Among 15 crystals of three elements, the task is to find a crystal whose Debye temperature is 770.2 K to within 20.0 K. The Debye temperature is calculated with PBEsol, in Quantum ESPRESSO 7.5, candidate by candidate. The table sets out the mean nearest-neighbour distance of every candidate, as known from earlier calculations.

| candidate | structure | mean nearest-neighbour distance (Å) |
|---|---|---|
| LaAl3C3 | P6_3/mmc | 2.1316 |
| CdPb2S3 | P-3m1 | 2.8306 |
| GeSn3O8 | R-3 | 1.9744 |
| Hf3GeO8 | R-3 | 1.9645 |
| CuAuSn | I4/mmm | 2.6664 |
| KClF4 | I4/mcm | 1.9690 |
| BaLiH3 | cubic perovskite | 2.1368 |
| Li8Te3S | Pm-3m | 2.6154 |
| Al2GaN3 | I-4m2 | 1.9042 |
| LiBiF6 | R-3 | 2.0219 |
| Ca2NCl | R-3m | 2.5427 |
| LiNbO3 | P4/mbm | 2.0468 |
| Ca2AgSb | Heusler | 3.2167 |
| CaWO3 | cubic perovskite | 2.1298 |
| Rb4I3Br | Pm-3m | 3.5986 |

In crystals of three elements, as earlier results show, a lower Debye temperature mostly accompanies a larger mean nearest-neighbour distance. The search uses this as a guide.

1. First comes Ca2NCl. Its Debye temperature is 474.1 K.
2. Below target. Next is Al2GaN3, whose mean nearest-neighbour distance is smaller, at 1.9042 Å. It returns 774.0 K.

This crystal is the one sought, and the search ends.